Step by step: screening crystals of space group I4/mmm that contain phosphorus for their mean nearest-neighbour distance

Our question: among 10 crystals of space group I4/mmm that contain phosphorus, which one has a mean nearest-neighbour distance of 2.868 Å, to within 0.010 Å? Each candidate is calculated separately with PET-OMat-S in UPET 0.3.1. Before starting, it helps to list what we already know: the mean atomic mass of every candidate.

```
candidate,mean atomic mass (u)
SrCo2P2,53.5
BaZn2P2,66.0
CaCu2P2,45.8
CsHf2P2,110.4
CaCo2P2,44.0
CePd2P2,83.0
LaCo2P2,63.7
BaFe2P2,62.2
YNi2P2,53.6
BaCo2P2,63.4
```

Earlier results for crystals of space group I4/mmm that contain phosphorus show that those with a higher mean atomic mass mostly have a larger mean nearest-neighbour distance. We can use this to guide our choice. First up is SrCo2P2, for which we obtain 2.407 Å. We are below the target, so we go to CsHf2P2, whose mean atomic mass of 110.4 u is higher. This gives 2.872 Å. This crystal matches the target closely enough, and the search is complete.